So for ZnO (rock salt), we're looking for the share of Zn replaced by Cd where the density of states near the Fermi level comes out at 0.14 states/eV per atom, within 0.01 states/eV per atom. The runs are PBEsol, done in the unnamed code. Runs are possible at 25, 50, 75 and 100 %. That's the full list.

At 25 %, the result is 0.07 states/eV per atom. That's our starting point. Too low at the extreme setting. So we can drop that end and look only the other way. 75 % is next. The result is 0.22 states/eV per atom.

Put a straight line through those two points. The target sits at roughly 48 %. We run 50 %, the nearest setting, and get 0.14 states/eV per atom. That is within the tolerance. We stop here.

Here is the full list of runs, in the order they were done.

```json
[
  {"share replaced (%)": 25, "DOS within 0.4 eV of the Fermi level (states/eV per atom)": 0.07},
  {"share replaced (%)": 75, "DOS within 0.4 eV of the Fermi level (states/eV per atom)": 0.22},
  {"share replaced (%)": 50, "DOS within 0.4 eV of the Fermi level (states/eV per atom)": 0.14}
]
```